## Determination of the biaxial strain in the (001) plane required for a target in-plane stress in HfN (zinc blende)

The in-plane stress of HfN (zinc blende) was calculated with VASP 6.6.1 at the PW91 level for several values of the biaxial strain in the (001) plane, until a value of 7.2 GPa was reached within 0.7 GPa. Runs can be performed only at the settings -2.4, -1.2, +1.2 and +2.4 %, and no intermediate values are accessible.

The search was started at -1.2 %, where -3.7 GPa was found. The value obtained so far was too low. Since more stretching needs more tensile stress, the search moved to +1.2 %, which gave 3.5 GPa.

Linear estimation from the last two runs gives approximately +2.4 %. The calculation was therefore performed at +2.4 %, the nearest setting available, and gave 6.8 GPa. The deviation from the target of 7.2 GPa is smaller than the tolerance, and the search was stopped at this point.